**A search over pressure for a given effective hole mass in HgS (P3_221)**

At what pressure does the effective hole mass of HgS (P3_221) come to 1.23 mₑ, within 0.01 mₑ? Calculations with optPBE-vdW in VASP will settle this. It is worth stating the constraint explicitly: the only settings available for runs are 0, 0.5, 1, 1.5 and 2 GPa.

The first calculation is done at 0 GPa. It gives 1.45 mₑ. With the first run at one end of the range and its value too high, there is only one direction left to search. 0.5 GPa comes next and yields 1.34 mₑ. A linear estimate from the last two runs puts the target at roughly 1.00 GPa. The nearest setting is 1 GPa, which gives 1.27 mₑ. Treating the last two runs as lying on a straight line, the target falls at about 1.29 GPa. At 1.5 GPa, the nearest available setting, we find 1.23 mₑ. This result is within the tolerance, so the search is finished.